We look for the biaxial strain in the (010) plane that brings the density of Pd3Pt2IrGe3 (Pm) to 13.450 g/cm³, allowing a deviation of 0.020 g/cm³. Each run uses r2SCAN in VASP. We are restricted to runs at -3, -1.5, 0, +1.5 and +3 %.

The first run, at -1.5 %, gives 13.557 g/cm³. It is known that stretching a crystal usually lowers its density. Since the value so far is too high, this points the search toward +1.5 %, and that setting gives 13.354 g/cm³. A linear estimate based on the last two runs gives about +0.1 %. Running at the nearest setting, 0 %, yields 13.439 g/cm³. The search is therefore complete after three runs, with the result within the tolerance.